My question here is simple: what share of Si replaced by Ge brings the lattice parameter c of PdPt2IrSi4 (Pm) to 6.089 Å, give or take 0.003 Å? To find out, I ran PET-MAD-S 1.6 calculations in UPET. Only the following settings could be computed: 0, 6.25, 12.5 and 25 %.

I began with 0 %, which gives 6.064 Å. Because I had started at an extreme setting and fallen short, there was only one direction left to go. I moved to 12.5 % and obtained 6.089 Å. That is close enough to the target of 6.089 Å, so the search ends after two runs.